Among 13 crystals of space group I-42m, we look for one with a minimum direct gap of 1.131 eV, within 0.100 eV. Each candidate is calculated in turn with PBEsol in the unnamed code.

Previous calculations supply the following values of formation energy:

```
candidate   formation energy (eV/atom)
KNa2AsO4                        −1.754
Mg2AlAgTe4                      −0.555
BaCaTi2O6                       −3.197
ZnGa2SiN4                       −0.735
Zn2InCuS4                       −0.670
TaCu3S4                         −0.551
KLi2AsO4                        −1.871
MgCd2HgSe4                      −0.633
MgCd2HgS4                       −0.725
LaAl2BiO6                       −2.772
Li3PS4                          −0.954
SrHf2PbO6                       −2.991
Ag3PS4                          −0.191
```

Within crystals of space group I-42m, earlier results link a higher formation energy to a smaller minimum direct gap in most cases. This points the search to the next candidate.

First comes ZnGa2SiN4, whose minimum direct gap is 2.503 eV.

To lower the result, we choose Ag3PS4, whose formation energy of −0.191 eV/atom is higher. The calculation gives 1.172 eV.

With a value this close to the target of 1.131 eV, this crystal is the answer, found after two runs.